The question for W5Se4S6 (Cm) is at which biaxial strain in the (001) plane its density reaches 8.773 g/cm³, within 0.010 g/cm³. We answer it with PBE+D3(BJ) calculations in VASP. Keep in mind that the calculations can only be done at -2.4, -1.6, -0.8 and 0 %.

At 0 %, the first result is 8.597 g/cm³. So far the result is too low. We know that stretching a crystal usually lowers its density, so that points to -1.6 % as the next setting. It gives 8.778 g/cm³. Good enough: it is inside the tolerance band around 8.773 g/cm³, so no further runs are needed. An interpolation between the runs gives about -1.556 % as the setting for exactly 8.773 g/cm³.